A target film height of 3.521 Å for Hf4PtTeSeS8 (single layer), within 0.010 Å, is approached by varying the biaxial strain in its plane, with each run computed using PBE in the unnamed plane-wave code. Only the settings 0, +0.75, +1.5 and +2.25 % were accessible to the calculations.

At 0 %, a value of 3.654 Å is obtained. The value from the first run at an extreme setting was found to be too high, which left settings on one side only. +0.75 % was taken next and gave 3.602 Å.

A straight line through the last two runs reaches the target at about +1.92 %. The nearest available setting, +2.25 %, gives 3.497 Å. The results at +0.75 % and +2.25 % lie on either side of the target, so +1.5 % is chosen next. It yields 3.548 Å. No setting meets the tolerance. The neighbouring settings +1.5 % and +2.25 % give results either side of the target of 3.521 Å, but neither lies close enough. The nearer is +2.25 %, with 3.497 Å, and a straight line between the two results reaches 3.521 Å at about +1.90 %.